Matching a prescribed ionisation energy within a set of films with (11-20) faces

The aim is an ionisation energy of 6.368 eV (within 0.100 eV) among 15 films with (11-20) faces. HSE06 calculations in VASP 6.6.1 treat one candidate at a time. Prior to these calculations, the geometries were relaxed using PBEsol.

The table below lists the band gap of each candidate, known from earlier calculations.

```
candidate,crystal structure,film,band gap (eV)
NaBiS2(11-20),–,"8 Å, Bi at the surface",2.498
SnC(11-20),wurtzite,"7.1 Å, H-capped",3.600
GaIn2N3(11-20),P3m1,6.8 Å,1.649
ScGaN2(11-20),P3m1,8.4 Å,2.909
Li2SnN2(11-20),P-3m1,9.8 Å,1.895
YScAlN3(11-20),P3m1,4.8 Å,1.457
CsRbSnF6(11-20),P3m1,12.4 Å,7.352
MgCdSe2(11-20),R3m,6.4 Å,2.951
GaInSb2(11-20),P3m1,11.1 Å,1.335
Zn2TeSe(11-20),P3m1,4.1 Å,3.655
AlIn2Sb2As(11-20),P3m1,8.9 Å,1.422
Ga2InSb3(11-20),P3m1,8.8 Å,1.192
WO3(11-20),P6/mmm,12.3 Å,1.660
Ga4InP5(11-20),R3m,7.8 Å,1.911
PbS(11-20),NiAs type,8.1 Å,1.457
```

For films with (11-20) faces, earlier results show that a larger band gap mostly goes with a higher ionisation energy. This trend guides the choice of the next candidate. The first candidate, CsRbSnF6(11-20), gives an ionisation energy of 9.712 eV. Next is Zn2TeSe(11-20), whose band gap of 3.655 eV is smaller. Its result is 6.346 eV. The result matches the target of 6.368 eV, so this crystal is the one sought.